Finding the biaxial strain in the (0001) plane for a target volume per atom in TaNbCN (P3m1)

This search concerns TaNbCN (P3m1) and its volume per atom. The target is 11.09 Å³, with a tolerance of 0.01 Å³. The setting to vary is the biaxial strain in the (0001) plane, and the runs use PBE in GPAW 26.7.0. The available settings are limited to -0.5, 0, +0.5 and +1 %.

We begin with a run at 0 %. This gives 10.93 Å³.

At this point the value is too low. The relevant fact is that stretching a crystal usually gives it more volume. This points to +1 % as the next setting. The run gives 11.09 Å³.

The result lies within the tolerance. The search took two runs in total.